At what strain along [001] under uniaxial stress does the mean nearest-neighbour distance of Mg2SiGeO6 (Cc) come to 1.7676 Å, within 0.0004 Å? This is settled by calculations with MACE 0.3.16 using MACE-MPA-0. Calculations are available only at -2.4, -1.2, 0, +1.2 and +2.4 %, so the answer has to be drawn from these settings.

Starting at 0 %, one obtains 1.7634 Å. The result so far was too low, and since stretching a crystal usually moves its atoms apart, the next run used +1.2 %, which gave 1.7656 Å.

Linear estimation from the two most recent results places the target near +2.3 %. The closest setting on offer is +2.4 %, where the result is 1.7676 Å. This lies within the tolerance, and the search ended there.